## Setting biaxial strain in the (0001) plane to obtain a target volume per atom for BiOF (R-3m)

This search looked for the biaxial strain in the (0001) plane that brought the volume per atom of BiOF (R-3m) to 15.81 Å³, with a tolerance of 0.02 Å³, using SevenNet-l3i5 in SevenNet 0.13.0. The set of settings at which runs could be made was restricted to -3.6, -2.4, -1.2 and 0 %.

The search began at 0 %, which gave 15.96 Å³. Because stretching a crystal usually gives it more volume, a result that was too high indicated which side to search next. The workflow ran -1.2 % and obtained 15.80 Å³. This met the tolerance, and no further runs were needed. In total, two runs were made. By interpolation, 15.81 Å³ exactly would lie at about -1.13 %.